### Selection from crystals that contain gallium by Debye temperature

Among 11 crystals that contain gallium, a crystal with a Debye temperature of 355.4 K, within 8.0 K, was sought. The Debye temperature was calculated for one candidate at a time with PBEsol+D3(BJ) in SIESTA 5.4.2. Earlier calculations give the following values of the mean nearest-neighbour distance for the candidates.

| candidate | structure | mean nearest-neighbour distance (Å) |
|---|---|---|
| AlGaPN | R3m | 2.0585 |
| GaAs | Pa-3 | 2.4301 |
| GaIn3P4 | P-43m | 2.4368 |
| GaInAsP | Pmm2 | 2.4443 |
| GaP | wurtzite | 2.3473 |
| GaN | wurtzite | 1.9425 |
| Ga3AsPN | Imm2 | 2.2037 |
| GaAs | wurtzite | 2.4427 |
| Ga2AsP | P-4m2 | 2.3839 |
| GaSb | zinc blende | 2.6348 |
| Ga3As2P | P3m1 | 2.3954 |

For crystals that contain gallium, earlier results indicate that the Debye temperature tends to be lower when the mean nearest-neighbour distance is larger. This was used to select the next candidate.

The calculation for AlGaPN, taken first, yields 512.7 K. The result is too high. The next candidate, Ga2AsP, has a larger mean nearest-neighbour distance (2.3839 Å) and gives 374.1 K. The linear estimate from the last two results is a mean nearest-neighbour distance of about 2.4278 Å. The closest remaining candidate is GaAs (Pa-3), with 2.4301 Å, and it yields 335.7 K. A straight line through the last two results puts the target at a mean nearest-neighbour distance of about 2.4064 Å. Of the remaining candidates, Ga3As2P (2.3954 Å) comes nearest and gives 360.2 K. This crystal is the one sought, and the search ends after four runs.